The aim was to find the pressure at which the mean nearest-neighbour distance of Al2CoNi (P2_1) reached 2.358 Å, within 0.002 Å. This was answered with MEAM calculations in LAMMPS 22 Jul 2025. Runs were possible only at the following settings: 0, 3, 6 and 9 GPa.

The first run, at 0 GPa, gave 2.388 Å. Because pressure usually brings the atoms closer together and the value so far was too high, the setting 3 GPa was tried next. It gave 2.372 Å. The last two runs, joined by a straight line, met the target near 5.6 GPa. The next run used 6 GPa, as near as was available, and gave 2.358 Å. This was within the tolerance, and the search ended after three runs.